## Search for the biaxial strain in the (001) plane that gives Nb (bcc) a target product of resistivity and mean free path

The question is at which biaxial strain in the (001) plane the product of resistivity and mean free path of Nb (bcc) reaches 4.045 ×10⁻¹⁶ Ω m², within 0.006 ×10⁻¹⁶ Ω m². Calculations with r2SCAN in the unnamed code answer it. Runs are possible only at the following settings: 0, +0.8, +1.6 and +2.4 %.

The search starts at 0 %. The result is 3.953 ×10⁻¹⁶ Ω m². Step one took the extreme setting. The value came out too low. This leaves settings on a single side. +0.8 % is chosen next. The result is 3.985 ×10⁻¹⁶ Ω m². The last two results define a straight line. It meets the target near +2.30 %. The next run is at +2.4 %, the nearest available setting, and gives 4.057 ×10⁻¹⁶ Ω m². Between +0.8 % and +2.4 % the result crosses the target. The run at +1.6 % falls in this interval. It yields 4.026 ×10⁻¹⁶ Ω m². The settings +1.6 % and +2.4 % are neighbours in the range. The target of 4.045 ×10⁻¹⁶ Ω m² lies between their results. Neither result is within the tolerance. The closer one is +2.4 %, with 4.057 ×10⁻¹⁶ Ω m². A straight line between the two results reaches the target at about +2.09 %.

The table that follows records each run of the procedure above in its order of execution.

```
strain (%)	resistivity × mean free path (×10⁻¹⁶ Ω m²)
0	3.953
0.8	3.985
2.4	4.057
1.6	4.026
```